**Finding the biaxial strain in the (010) plane at which KScSn2O6 (Pmm2) has a desired mean nearest-neighbour distance**

This study addressed the biaxial strain in the (010) plane required for a mean nearest-neighbour distance of 2.0924 Å in KScSn2O6 (Pmm2), within 0.0009 Å. The mean nearest-neighbour distance was calculated with PBE using VASP. Only the settings -1.5, -0.75, 0, +0.75 and +1.5 % were available for the calculations.

The first run, at 0 %, gave 2.0975 Å. Because stretching a crystal usually moves its atoms apart and the last result was too high, the search proceeded to -0.75 %. This run gave 2.0928 Å. This value fell within the tolerance, so the search was concluded after two runs.